Finding the isotropic strain that gives AlCo (CsCl type) a chosen volume per atom

The target is a volume per atom of 11.69 Å³ for AlCo (CsCl type), within 0.02 Å³. The setting to vary is the isotropic strain. Each run uses r2SCAN in the unnamed code. The search is limited to the settings -2.52, -0.98, 0, +1.28 and +1.41 %.

A run at 0 % comes first. It returns 11.26 Å³.

The value so far is too low. We know that a stretched lattice has more volume per atom. The next setting is therefore +1.28 %. It gives 11.70 Å³.

That lies within the tolerance. The search took two runs.

For exactly 11.69 Å³, interpolation gives a setting of about +1.251 %.